### ZrHfGe2O8 (I-4): density as a function of strain along [001] under uniaxial stress

The aim was to find the strain along [001] under uniaxial stress at which the density of ZrHfGe2O8 (I-4) reached 7.11 g/cm³, within 0.01 g/cm³. This was determined by calculations with MACE-MPA-0 in MACE. The calculations were restricted to -4.5, -3, -1.5 and 0 %, and no other settings were available.

The first run, at 0 %, gave 7.01 g/cm³. The current value was too low, and because stretching a crystal usually lowers its density, the search turned to the side this implied. At -3 % the result was 7.11 g/cm³. As this was within the tolerance, the search stopped at that point.